Problem: among 14 sheets that contain germanium, find one with an electron affinity within 0.050 eV of 3.692 eV. Method: LDA, in VASP, calculating one candidate after another. Before these calculations, the structures were relaxed with a different method, rev-vdW-DF2.

We start from known values. The band gap of each candidate has been calculated before, and the table shows the results.

```
candidate            form  band gap (eV)
GeSe             3 layers          0.844
GeSnS3           2 layers          1.411
Sc2Ge2Se5    single layer          0.869
Ge2Bi3SbTe8  single layer          0.880
Ge2SeS       single layer          1.186
GePbS3       single layer          2.121
GeS              3 layers          1.266
Ge2NCl           2 layers          0.861
Ge4SeS3      single layer          1.116
GeBi2Te4     single layer          0.928
TlGeF3           2 layers          3.286
GeSnBi4Te8   single layer          0.626
Ge4Te2SeS        2 layers          0.577
GeSnSe2          4 layers          0.590
```

Since earlier results for sheets that contain germanium show the electron affinity mostly falling as the band gap rises, we choose candidates with this in mind.

We start with Ge4Te2SeS. The calculation gives 4.083 eV. This is too high, so we turn to a crystal with a larger band gap: Ge4SeS3, with 1.116 eV. It gives 3.716 eV. Since this crystal meets the target, the search is finished after two runs.